The target is a uniaxial stress of -1.96 GPa (within 0.30 GPa) for Hf3Nb2N5 (R-3m). Calculations with PET-OMat-S in UPET locate the required strain along [1-100] under uniaxial stress. Runs are available at -1, -0.5, +0.5 and +1 % and at no intermediate values.

A first calculation at +0.5 % returns 1.41 GPa. At this stage the result is too high. It is known that more stretching needs more tensile stress. The search therefore moves to -1 %, which yields -2.49 GPa. The target lies between the results at -1 % and +0.5 %, so -0.5 % is next. It gives -1.17 GPa. No setting meets the tolerance. The target of -1.96 GPa lies between the results for the neighbouring settings -1 % and -0.5 %, yet neither is close enough. The closest is -1 %, with -2.49 GPa. A straight line between the two results reaches the target at about -0.80 %.